Finding the biaxial strain in the (0001) plane that gives AlGaO3 (R-3) a chosen band gap

For AlGaO3 (R-3), the question is which biaxial strain in the (0001) plane brings the band gap to 3.871 eV within 0.030 eV. Calculations with PBE in VASP 6.6.1 were used to find out. For this part of the report, the only settings that could be modelled were -1.5, -0.75, 0, +0.75 and +1.5 %.

I started at 0 %, which gives 3.738 eV.

As the value is too low and the right direction is not yet known, the next run was at -0.75 %. It gives 3.862 eV. This lies close enough to the target of 3.871 eV, and the search was therefore stopped after two runs.